Using SevenNet-0 in SevenNet, we searched for the pressure at which the lattice parameter a of Ta2O5 (Pmmn) came to 3.837 Å, within 0.004 Å. The only settings at which runs could be carried out were 0, 3, 6 and 12 GPa.

The first setting tried was 0 GPa, and the result was 3.875 Å.

At this point the value was too high. From physics, pressure usually shortens the lattice parameters. Following this, 3 GPa was run next and gave 3.855 Å.

The last two runs, joined by a straight line, pointed to about 5.7 GPa. Since the nearest available setting was 6 GPa, the run was made there. It gave 3.835 Å.

This was within the tolerance of the target, so the search ended.